## Picking one of the crystals of space group Pmmm by its formation energy

Goal: find which of 10 crystals of space group Pmmm has a formation energy of −0.7901 eV/atom, within 0.0200 eV/atom. We calculate the formation energy one candidate at a time with HSE06 in the unnamed code.

Earlier calculations give the mean nearest-neighbour distance for each candidate, listed in the table below.

\begin{tabular}{lr}
\hline
candidate & mean nearest-neighbour distance (Å) \\
\hline
Cu2AuPd6Sn3 & 2.77 \\
NiAuPd4Sn2 & 2.78 \\
Hf3VN4 & 2.22 \\
Pb2TeS & 3.05 \\
Al5Ru & 2.59 \\
Co2Cu2AgAuSn2 & 2.64 \\
Al4CoNi2Rh & 2.48 \\
Al4CoNi2Ir & 2.48 \\
ZrTa3C4 & 2.23 \\
TiTa3C4 & 2.20 \\
\hline
\end{tabular}

Earlier results for crystals of space group Pmmm show that those with a larger mean nearest-neighbour distance mostly have a higher formation energy. This guides the choice of candidates.

We begin the search at Pb2TeS, which yields −0.4775 eV/atom. The result lies above the target. Next is NiAuPd4Sn2, whose mean nearest-neighbour distance is smaller (2.78 Å), and it yields −0.4763 eV/atom. This does not fit the rule of thumb: NiAuPd4Sn2 lands further from the target. Other things besides the mean nearest-neighbour distance matter, so we keep searching. We need a lower value and turn to Al5Ru, with a smaller mean nearest-neighbour distance of 2.59 Å. It returns −0.3043 eV/atom. Against expectation, Al5Ru takes us further from the target. Clearly the mean nearest-neighbour distance is not the only factor. We carry on. We need a lower value and turn to ZrTa3C4, with a smaller mean nearest-neighbour distance of 2.23 Å. It returns −0.8280 eV/atom. Since the value is too low, we try Al4CoNi2Rh, which has a larger mean nearest-neighbour distance (2.48 Å). Result: −0.7813 eV/atom. This is the crystal we want, and the search ends.